### Which biaxial strain in the (0001) plane gives W4Se7S (P3m1) the strain normal to the plane we want

At what biaxial strain in the (0001) plane does W4Se7S (P3m1) reach a strain normal to the plane of -0.8 %, to within 0.1 %? I run PBE+D3(BJ) calculations in GPAW to answer that. Keep in mind that the setup allows -2, -1, +1 and +2 % and nothing else.

My first run is at -2 %. It gives 0.8 %. So far the value comes out too high. I choose +1 % next because a crystal that is stretched in a plane usually gets thinner across it, and it gives -0.4 %. Going by a straight line through the last two points, the target lies at about +2.0 %. So I take +2 %, the nearest setting, which gives -0.7 %. That is within the tolerance, and the search stops here.